Which of 11 crystals that contain gallium comes to a band gap of 2.1 eV, give or take 0.1 eV? To find out, MS2 calculations in GPAW 26.7.0 are run for one candidate at a time. Before these calculations, each structure was relaxed with PBE.

The following table lists the candidates with the mean atomic mass of each, taken as known.

```
candidate	structure	mean atomic mass (u)
Al3GaSbAs2P	Amm2	56.7
GaInSbP	Pmm2	84.3
Al3GaSb4	P-43m	79.7
AlGaIn6P8	P1	64.6
GaInSbAs	Pmm2	95.3
Ga4As3P	Cm	66.8
GaAlSb2	Pmc2_1	85.1
GaIn3P4	Cm	67.3
AlGa2InO6	P-3m1	37.7
AlGaBiP	P1	84.2
Ga4AsP3	Amm2	55.8
```

The choice is guided by earlier results for crystals that contain gallium, in which the band gap mostly falls as the mean atomic mass rises.

1. The crystal AlGaBiP comes first, and its band gap turns out to be 0.0 eV.
2. The value is too low, which points to a lower mean atomic mass. The next choice, AlGa2InO6 at 37.7 u, yields 2.1 eV.

The value is close enough to the target of 2.1 eV, so the search ends with this crystal.